The task is to find the strain along [1-100] under uniaxial stress at which ZnSnO3 (R3c) has a minimum direct gap of 3.066 eV, within 0.010 eV. I use HSE06 in VASP 6.6.1 for the calculations. I took crystal structures that had already been relaxed with r2SCAN. For this exercise, runs are possible at 0, +1.5, +3 and +4.5 % only.

My first run, at +4.5 %, gives 2.912 eV.

Too low on the first run, at a setting that cannot be pushed further: so the remaining candidates all lie on one side. The next run uses +3 % and gives 2.993 eV.

By a straight line through the two most recent points, the target lies at about +1.6 %. At +1.5 %, the closest setting I can use, I get 3.068 eV.

This meets the target of 3.066 eV within the tolerance, and the search stops.